We seek, among 13 crystals that contain lithium, a crystal whose band gap is 4.434 eV to within 0.200 eV. Each candidate is calculated in turn using HSE06+D3(BJ) in VASP. Structural relaxation was carried out separately, with PBEsol, prior to these calculations.

The table lists the known mean atomic mass of every candidate.

```
candidate	mean atomic mass (u)
SrLi4N2 (I4_1/amd)	20
Li4ZnCdCl8 (F-43m)	35
LiAgTe (P4/nmm)	81
Li2S (antifluorite)	15
LiAgS (P4/nmm)	49
Li2La2Si2Pb (Cmc2_1)	79
SrLi2CdSb2 (Pmc2_1)	76
Li2La2Si2Ge (Cmc2_1)	60
RbLiS (P4/nmm)	41
Cs2LiGaH4F2 (C2/m)	38
Li8Se3S (Pm-3m)	27
LiBiCl6 (R-3)	54
LiInTe2 (P3m1)	94
```

Among crystals that contain lithium, a higher mean atomic mass mostly goes with a smaller band gap, according to earlier results. The search uses this rule. For SrLi2CdSb2, the first candidate, the calculation gives 1.063 eV. This is too low, so a crystal with a lower mean atomic mass is tried next: Li8Se3S, whose mean atomic mass is 27 u. It gives 3.846 eV. Drawing a straight line through the last two points gives a target mean atomic mass of about 17 u. The candidate closest to this is Li2S, with 15 u. It yields 4.337 eV. The result meets the target of 4.434 eV, so this is the crystal that was looked for.